**Finding the strain along [010] under uniaxial stress at which Zr3HfO8 (C2/m) reaches a target mean nearest-neighbour distance**

This search varies the strain along [010] under uniaxial stress for Zr3HfO8 (C2/m) until its mean nearest-neighbour distance comes within 0.0010 Å of 2.0773 Å. Each run uses PBEsol in VASP 6.6.1. Runs are possible only at -4.5, -3, -1.5 and 0 %.

At 0 %, the first result is 2.0847 Å. Because stretching a crystal usually moves its atoms apart, a value that is too high calls for a step toward -1.5 %. That run yields 2.0780 Å. With this result inside the tolerance, the search ends. It takes two runs in all.